In this example, runs with PBEsol in VASP 6.6.1 are made at different settings of biaxial strain in the (0001) plane until the density of ZrHf2Cr2N5 (R3m) lies within 0.01 g/cm³ of 10.01 g/cm³. Only the settings 0, +0.5, +1 and +1.5 % can be computed.

The search starts at +1 %. The result there is 9.91 g/cm³.

Result so far: too low. Physical basis for the next step: stretching a crystal usually lowers its density. Next setting: 0 %, giving 10.03 g/cm³.

Between 0 % and +1 % the value passes the target. The next run, at +0.5 %, yields 9.97 g/cm³.

The search ends without a match. Between the neighbouring settings 0 % and +0.5 % the result passes the target of 10.01 g/cm³, yet both results lie outside the tolerance. 0 % comes closest, at 10.03 g/cm³. Linear interpolation puts the target at about +0.17 %.

All runs described above are collected in the following table in the order of execution.

```
strain (%)  density (g/cm³)
1                      9.91
0                     10.03
0.5                    9.97
```